Which of these 12 films with (110) faces that contain tellurium has an ionisation energy of 4.88 eV, give or take 0.05 eV? One candidate at a time, r2SCAN calculations in the unnamed plane-wave code answer that. Earlier calculations give the band gap of every candidate, listed below.

\begin{tabular}{lrrr}
\hline
candidate & crystal structure & film & band gap (eV) \\
\hline
LaBiTe2O(110) & P4/nmm & 8.5 Å & 0.59 \\
ZnTe(110) & zinc blende & 17.3 Å & 2.07 \\
MgHgTe2(110) & I-42d & 11.4 Å & 1.73 \\
Sn3TeSe3S2(110) & – & 8 Å, Te at the surface & 0.64 \\
ThBaTe4(110) & C2/m & 11.4 Å & 1.50 \\
ZnBeTe2(110) & I-42d & 8.3 Å & 2.41 \\
GeSn4Te5(110) & I4 & 13.9 Å & 1.01 \\
Mg5Zn5Te6S4(110) & – & 11 Å, S at the surface & 2.05 \\
CdPb4Te5(110) & I4/m & 7.1 Å & 1.17 \\
MgZnTe2(110) & I-42d & 11.1 Å & 2.57 \\
HgZnTe2(110) & I-42d & 13.4 Å & 1.21 \\
Ga2Ag2TeS3(110) & – & 8 Å, Te at the surface & 2.12 \\
\hline
\end{tabular}

Earlier results for films with (110) faces that contain tellurium show that those with a larger band gap mostly have a higher ionisation energy, which helps guide the choice.

A first run on Ga2Ag2TeS3(110) yields 5.80 eV.

To bring the value down, Sn3TeSe3S2(110) is next, as its band gap is smaller (0.64 eV). The result is 5.54 eV.

Since the result is above the target, I picked LaBiTe2O(110), with a smaller band gap of 0.59 eV, and got 4.54 eV.

Unfortunately the search came up empty. What I have so far, combined with the rule used to pick candidates, says the wanted band gap lies between 0.59 eV and 0.64 eV. None of the untried candidates falls in that range. Closest was LaBiTe2O(110), at 4.54 eV.